Calculations with rVV10 in VASP 6.6.1 are run on one candidate at a time to find which of 10 films that contain oxygen has an electron affinity of 3.76 eV, within 0.09 eV. The geometries used were relaxed with PBEsol in advance.

Below is the band gap of each candidate, taken from earlier calculations.

| candidate | crystal structure | film | band gap (eV) |
|---|---|---|---|
| HfO2(100) | Pca2_1 | 5.2 Å | 4.0 |
| Li2O(311) | – | 14 Å, Li at the surface | 2.5 |
| In2Si2O7(110) | C2/m | 15.6 Å | 2.3 |
| LiTaO3(11-20) | R3c | 7.7 Å | 3.1 |
| Ga2O3(0001) | R-3c | 4.5 Å | 2.2 |
| Li9AgO5(311) | – | 14 Å, Ag at the surface | 1.0 |
| Ta3P3Se2O13(100) | – | 10 Å, Se at the surface | 0.7 |
| YNbO4(001) | P2/c | 10.5 Å | 3.6 |
| SiO2(101) | rutile | 6.8 Å | 4.3 |
| TaPO5(100) | – | 10 Å, O at the surface | 2.5 |

For films that contain oxygen, earlier data link a larger band gap to a smaller electron affinity in most cases, and this steers the selection.

1. Starting with TaPO5(100), the calculated electron affinity is 5.13 eV.
2. As the value is above the target, HfO2(100) is chosen next for its larger band gap of 4.0 eV. It yields 3.58 eV.
3. A straight line through the last two results puts the target at a band gap of about 3.8 eV. Of those left, YNbO4(001) comes nearest (3.6 eV) and gives 3.73 eV.

That matches the target of 3.76 eV within the tolerance, so this is the crystal looked for, found after three runs.